We search 13 crystals of two elements for a minimum direct gap of 4.77 eV, within 0.20 eV, and calculate the minimum direct gap for one candidate at a time with r2SCAN+D3(BJ) in VASP 6.6.1. The crystal structures come from an earlier relaxation with r2SCAN. We already know the mean atomic mass of all candidates, as the following table shows.

| candidate | structure | mean atomic mass (u) |
|---|---|---|
| CaF2 | fluorite | 26 |
| Sn3N4 | I-43d | 59 |
| CuCl | zinc blende | 49 |
| InI | Cmcm | 121 |
| ZnTe | wurtzite | 96 |
| SiO2 | P3_221 | 20 |
| Si3N4 | Fd-3m | 20 |
| SnO2 | rutile | 50 |
| BaO2 | I4/mmm | 56 |
| PbF2 | P4_12_12 | 82 |
| NaH | rock salt | 12 |
| SnO2 | P6_3/mmc | 50 |
| SiC | P3m1 | 20 |

The choice follows a trend from earlier results. In crystals of two elements, the minimum direct gap is mostly smaller when the mean atomic mass is higher.

We begin the search with InI. Its minimum direct gap comes out as 1.62 eV. With the result below the target, we turn to a lower mean atomic mass. The candidate PbF2 has a mean atomic mass of 82 u and gives 4.79 eV. This matches 4.77 eV within the tolerance, so the search ends here after two runs.